The aim was to find which of 10 crystals that contain silicon had a formation energy of -0.5506 eV/atom, within 0.0200 eV/atom. The formation energy was calculated for one candidate at a time with LDA in VASP. The volume per atom of each candidate was known from earlier calculations and is listed below.

| candidate | structure | volume per atom (Å³) |
|---|---|---|
| NbPtSi2 | P4/mmm | 14.196 |
| Zn4SiGe3N8 | P1 | 10.787 |
| CoNiRuSi6 | Imm2 | 13.183 |
| FeSiAs | half-Heusler | 13.553 |
| Ta3Co3Si2Ge | P-6 | 13.023 |
| Hf4TiWSi2O16 | P-4m2 | 11.271 |
| PdSi | rock salt | 15.314 |
| MnPdSi | P-62m | 13.171 |
| Co3Ni2Si10 | R-3m | 12.423 |
| Zn4Si3GeAs8 | P-4 | 21.143 |

Earlier results for crystals that contain silicon showed that those with a larger volume per atom mostly had a higher formation energy. This guided the choice of candidates.

The search began with Zn4SiGe3N8, whose formation energy came out as -0.6618 eV/atom. Since the value was too low, Hf4TiWSi2O16 was calculated next, as its volume per atom of 11.271 Å³ was larger. The result was -3.3452 eV/atom. Against expectation from the volume per atom, the result for Hf4TiWSi2O16 moved away from the target. The search continued with other candidates. To raise the value, a larger volume per atom was needed. PdSi, with a volume per atom of 15.314 Å³, came next and gave -0.1540 eV/atom. From the last two results, a straight line pointed to a volume per atom of about 14.812 Å³. The remaining crystal closest to this was NbPtSi2, with 14.196 Å³. Its result was -0.5471 eV/atom. The target of -0.5506 eV/atom was met by NbPtSi2, at -0.5471 eV/atom, after four runs.